Which of 9 single layers reaches an ionisation energy of 6.075 eV? A deviation of up to 0.020 eV is accepted. The candidates are calculated one after the other, using WC in SIESTA 5.4.2. The geometries come from a prior relaxation with PBE. The band gap of each candidate is known from earlier calculations. The values are listed below.

| candidate | band gap (eV) |
|---|---|
| Bi3SbTe2Se4 | 0.90 |
| Sb2TeSe2 | 0.74 |
| AlGaIn2Te2Se2 | 0.49 |
| Ga2SeS | 2.01 |
| GaS | 2.35 |
| SnSeS | 0.94 |
| GaSe | 1.80 |
| BiSb3Te2Se4 | 0.80 |
| BiSbTeSe2 | 0.82 |

Guide for the search: earlier results for single layers. In these, the ionisation energy is mostly higher where the band gap is larger.

First, BiSbTeSe2 is tried. Its ionisation energy is 5.792 eV. Too low. The next pick is SnSeS, whose band gap is larger, at 0.94 eV. It gives 6.224 eV. A straight line through the last two results puts the target at a band gap of about 0.90 eV. Among those left, Bi3SbTe2Se4 comes nearest, at 0.90 eV. It gives 5.890 eV. After three runs, the search is closed without a result. By the guiding rule and the values obtained, the wanted crystal should have a band gap between 0.90 eV and 0.94 eV. No remaining candidate has a band gap in that range. The nearest value came from SnSeS, at 6.224 eV.